Target mean nearest-neighbour distance of HfRh3 (Cu3Au type) and the corresponding pressure

A mean nearest-neighbour distance of 2.7636 Å, within 0.0020 Å, was sought for HfRh3 (Cu3Au type) by varying the pressure. All runs were performed with r2SCAN in GPAW 26.7.0. Calculations can be performed only at the following settings: 0, 4, 8 and 12 GPa.

Initially, a value of 2.7786 Å was obtained at 0 GPa. The result up to this point was too high. This, together with the fact that pressure usually brings the atoms closer together, led to 8 GPa being calculated next, and 2.7497 Å was obtained. According to a straight line through the two latest results, the target lies at about 4.2 GPa. At 4 GPa, the nearest possible setting, 2.7636 Å was obtained. This result is within the tolerance, so the search was concluded.